The question here is which pressure brings the change in volume per atom of Zr2Ag (I4/mmm) to −1.41 % within 0.20 %, and we address it with PET-OMAD-S in UPET. Runs were possible at 1.5, 3, 4.5 and 6 GPa and at no other settings, which limits the question to these points.

At 4.5 GPa, the initial run gives −4.59 %.

The result lies below the target, and with only one run the direction is unknown, so a second run follows at 6 GPa, giving −6.32 %.

Following a linear estimate of about 1.7 GPa from the last two runs, we take the closest available setting, 1.5 GPa, which gives −1.52 %.

The result falls within the tolerance, which ends the search after three runs.